At which pressure does the lattice parameter c of AlCuO2 (P6_3/mmc) come to 11.16 Å, give or take 0.01 Å? We answer this with LDA runs in SIESTA 5.4.2. The available settings are limited to 0, 4, 8 and 12 GPa, and the answer must be sought among these.

We started at 0 GPa and got 11.20 Å.

The value so far is too high. Since pressure usually shortens the lattice parameters, the next run uses 4 GPa, which gives 11.16 Å. That matches 11.16 Å within the tolerance. Search finished.